This memo records a search for the pressure at which La4S3O3 (P2/m) reaches an effective electron mass of 0.77 mₑ, give or take 0.01 mₑ. All runs use PBEsol+D3(BJ) in SIESTA 5.4.2. All structures used here had already been relaxed with PBEsol. My runs are limited to 0, 1.5, 3, 4.5 and 6 GPa.

The first run, at 0 GPa, gives 0.74 mₑ.

I began at one end of the available settings. The value was too low, so the only settings left to try were on one side, and I continued with 1.5 GPa. It gave 0.77 mₑ. The result is within tolerance of the target, so no further runs are needed. Total: two runs.